**Search over strain along [100] under uniaxial stress for a target volume per atom in ZrHfSi2O8 (I-4m2)**

The following runs, performed with PET-MAD-S 1.6 in UPET 0.3.1, seek the strain along [100] under uniaxial stress that brings the volume per atom of ZrHfSi2O8 (I-4m2) to 10.947 Å³, with a tolerance of 0.020 Å³. Calculations are available only at the following settings: -2.4, -1.2, 0, +1.2 and +2.4 %.

The first run, at 0 %, gives 10.867 Å³. So far the result is too low. It is known that stretching a crystal usually gives it more volume. The search therefore moves to +1.2 %, which yields 10.954 Å³. This lies within the tolerance around the target of 10.947 Å³, and the search ends after two runs. An interpolation between the calculated points places the exact value of 10.947 Å³ at roughly +1.10 %.